Which of 12 films with (010) faces has an electron affinity of 4.482 eV, within 0.080 eV? Calculations with PBEsol in GPAW 26.7.0 answer this, one candidate at a time. Earlier calculations provide the band gap for every candidate, as collected below.

| candidate | crystal structure | film | band gap (eV) |
|---|---|---|---|
| Ga2SeS2(010) | Cc | 13.1 Å | 1.4 |
| Hg2TeSe(010) | Pmc2_1 | 7.7 Å | 0.4 |
| Y3AlO6(010) | Cm | 5.2 Å | 2.7 |
| AlInP2(010) | Pmc2_1 | 20.8 Å | 1.3 |
| Na2CdCl4(010) | Pbam | 11.8 Å | 3.8 |
| Zn5Te4Se(010) | Cm | 8.5 Å | 1.8 |
| AgBi2S3Br(010) | P2_1/m | 4.0 Å | 1.4 |
| InBiS3(010) | P2_1/m | 7.7 Å | 1.7 |
| Cd3SeS2(010) | Imm2 | 12.6 Å | 1.2 |
| SiGe4Sn(010) | Imm2 | 4.1 Å, H-capped | 1.3 |
| MgCdSe2(010) | Pmn2_1 | 8.5 Å | 2.1 |
| BaHfAg2O4(010) | C2/m | 6.8 Å | 2.2 |

Earlier results for films with (010) faces show that those with a larger band gap mostly have a smaller electron affinity. This guides the choice among the candidates.

Taking SiGe4Sn(010) as the first candidate, we obtain an electron affinity of 3.368 eV.

To raise the result, a crystal with a smaller band gap is chosen, namely Hg2TeSe(010) at 0.4 eV, and it yields 4.497 eV.

With this value inside the tolerance, the crystal in question has been found.